Pressure as a control on the volume per atom of Al2InP3 (P3m1)

For Al2InP3 (P3m1), we search for the pressure that yields a volume per atom of 20.65 Å³ within 0.08 Å³, running MACE-MPA-0+D3(BJ) calculations in MACE 0.3.16. We restrict the runs to 0, 2, 4, 6 and 8 GPa, and no intermediate settings are computed.

The search starts at 4 GPa, where the result is 21.04 Å³. The search now has a value that is too high. Because pressure lowers the volume per atom, it turns to 8 GPa, and this run produces 20.28 Å³. A linear estimate places the target at about 6.1 GPa. Taking the nearest available setting, 6 GPa, we obtain 20.65 Å³. This meets the target of 20.65 Å³ within the tolerance, so no further runs are needed.